**Finding the biaxial strain in the (0001) plane that gives SiGe5N8 (R-3m) the wanted mean nearest-neighbour distance**

The aim is to locate the biaxial strain in the (0001) plane for which SiGe5N8 (R-3m) has a mean nearest-neighbour distance of 1.929 Å, accurate to 0.002 Å, and Quantum ESPRESSO calculations at the PBEsol level serve this purpose. Because runs can be performed only at 0, +1, +2 and +3 %, the discussion that follows is confined to these settings.

The first run, at 0 %, gives 1.907 Å. The result so far was too low, and since stretching a crystal usually moves its atoms apart, the next run used +2 %, which gave 1.930 Å. Since this meets the target of 1.929 Å within the tolerance, the search ended here, having required two runs in all.